Among 9 crystals of space group Imma, we look for a crystal whose maximum zone-centre phonon frequency without LO shift equals 408 cm⁻¹ within 20 cm⁻¹. Each candidate is calculated in turn with MACE-MPA-0 in MACE. We collect the bulk modulus of the candidates, taken from earlier calculations, in the following table.

```
candidate  bulk modulus (GPa)
CuAgO4                  34.45
MgScGaO4               155.09
FeCoB2                 261.36
Y2TaBiO7               152.23
LuGaPb                  38.14
MnCoNiS4               107.58
VMnCoS4                 71.51
GeSnSe4                 32.91
MgSi2O4                 98.21
```

Earlier results for crystals of space group Imma show that those with a higher bulk modulus mostly have a higher maximum zone-centre phonon frequency without LO shift, and this trend guides the choice among the candidates.

A first calculation for GeSnSe4 gives 195 cm⁻¹. Being below the target, this points to a crystal with a higher bulk modulus, and MgSi2O4, at 98.21 GPa, yields 755 cm⁻¹. The last two results place the target at a bulk modulus of about 57.75 GPa on a straight line. Nearest among the remaining crystals is VMnCoS4 (71.51 GPa), which gave 293 cm⁻¹. Search terminated without result. From the results so far and the search rule, the sought crystal should have a bulk modulus between 71.51 GPa and 98.21 GPa. None of the untried candidates falls in this interval. Closest value obtained: 293 cm⁻¹, for VMnCoS4.